Find the uniaxial strain along z for which the volume per atom of HgSe (zinc blende) equals 28.67 Å³, within 0.06 Å³. The calculations use PBEsol and run in the unnamed code. The allowed settings are -3, -2, -1, -0.5, 0, +0.5, +1, +2, +2.5 and +3 %. We cannot run a calculation at any other setting.

At 0 %, the first calculation gives 28.83 Å³. We have a value that is too high. It is known that stretching a crystal usually gives it more volume. This points to −2 % as the next setting. That run gives 28.26 Å³. Fit a straight line to the last two points. The target falls at about −0.56 %. So the next run is at −0.5 %. It gives 28.69 Å³. This meets the target of 28.67 Å³ within the tolerance. The search took three runs.